Searching crystals that contain aluminium for a given minimum direct gap

Which of these 12 crystals that contain aluminium has a minimum direct gap of 1.808 eV, within 0.070 eV? We'll check them one by one, using PBEsol in ABINIT 10.8.3. First, the formation energy of each candidate. These come from earlier calculations.

\begin{tabular}{lrr}
\hline
candidate & structure & formation energy (eV/atom) \\
\hline
LaAl2BiO6 & R32 & -2.79 \\
ZnAlGaO4 & Imma & -2.28 \\
BaHfAl2O6 & P4/mmm & -2.96 \\
YScAl2O6 & Imm2 & -3.35 \\
RbHf2AlO6 & P4/mmm & -2.94 \\
ZnAl4CdO8 & F-43m & -2.60 \\
YScAl2N4 & R3m & -1.52 \\
InAlN2 & Pm & -0.47 \\
Sc2AlBiO6 & R3 & -2.79 \\
YAl4BN6 & P3m1 & -1.16 \\
ScAlInN3 & C2/m & -1.02 \\
ScAl3O6 & Cm & -2.99 \\
\hline
\end{tabular}

In crystals that contain aluminium, earlier results link the two the other way round. A higher formation energy mostly means a smaller minimum direct gap. We let that steer the choice.

For ScAlInN3, the minimum direct gap is 2.059 eV. That's our starting point. Too high. So next we want a higher formation energy. That's InAlN2, at -0.47 eV/atom. It gives 1.810 eV. That is within the tolerance of the target. So we have found it, after two runs.